# Selecting from crystals that contain chromium by their net spin moments per atom

Which of 8 crystals that contain chromium has a net spin moment per atom of 0.55 μB, within 0.04 μB? To answer this, optB88-vdW calculations are run in SIESTA on one candidate after another. The crystal structures were not relaxed with the method used for the properties but, in a preceding step, with PBE. For each candidate, the density of states near the Fermi level is already known from earlier calculations. These values are listed below.

```
candidate          DOS within 0.2 eV of the Fermi level (states/eV per atom)
Ti4Cr2CN (P-3m1)                                                       0.631
MnCrAlSb (P2_1)                                                        0.793
BaCrSb2 (I4/mmm)                                                       0.757
CrMoC2 (P4/mmm)                                                        0.507
Hf4Cr2CN (P-3m1)                                                       0.615
Cr2AsP (P-6m2)                                                         0.626
ScCrB4 (Pmmm)                                                          0.230
Cr2GaCo (Heusler)                                                      1.145
```

Earlier results for crystals that contain chromium indicate that a higher density of states near the Fermi level mostly goes together with a larger net spin moment per atom. The choice of candidates was based on this.

1. For ScCrB4, the first candidate, the net spin moment per atom is 0.19 μB.
2. Since the result lies below the target, the next candidate should have a higher density of states near the Fermi level. This is CrMoC2, with 0.507 states/eV per atom, and its calculation gives 0.48 μB.
3. By a linear estimate from the last two runs, the target lies at a density of states near the Fermi level of about 0.574 states/eV per atom. The calculation for the nearest remaining candidate, Hf4Cr2CN with 0.615 states/eV per atom, gives 0.58 μB.

This value meets the target within the tolerance, so this crystal is the one being looked for.